The question is at which biaxial strain in the (11-20) plane the mean nearest-neighbour distance of InSb (wurtzite) reaches 2.8798 Å, within 0.0010 Å. Calculations with PBE in VASP 6.6.1 are used to answer it. No settings other than 0, +1.2, +2.4 and +3.6 % can be run.

The initial run is made at 0 % and gives 2.8711 Å. The value so far is too low. It is known that stretching a crystal usually moves its atoms apart. The next run therefore uses +1.2 %, which gives 2.8803 Å. This meets the target of 2.8798 Å within the tolerance. Two runs were needed in total. Between the runs, the value would equal 2.8798 Å at roughly +1.13 %.